Finding a wanted Fermi velocity among elemental crystals

I used optB88-vdW in Quantum ESPRESSO to find which of 8 elemental crystals reaches a Fermi velocity of 7.3 ×10⁵ m/s. The tolerance was 0.3 ×10⁵ m/s, and each run covered one candidate.

Here is the mean nearest-neighbour distance of each candidate, taken from earlier calculations.

```
candidate,structure,mean nearest-neighbour distance (Å)
Ag,P6_3/mmc,2.91
Al,P6_3/mmc,2.85
Au,fcc,2.94
Rh,fcc,2.71
Ag,fcc,2.93
Ir,fcc,2.74
Pd,P6_3/mmc,2.78
Re,hcp,2.76
```

Earlier results tell us something about elemental crystals. When the mean nearest-neighbour distance is larger, the Fermi velocity is mostly higher too. I relied on that.

The first candidate is Rh. Its Fermi velocity comes out as 5.9 ×10⁵ m/s.

Too low, so I picked Ir, whose mean nearest-neighbour distance is larger at 2.74 Å. Its result is 7.5 ×10⁵ m/s.

So this is the crystal that meets 7.3 ×10⁵ m/s.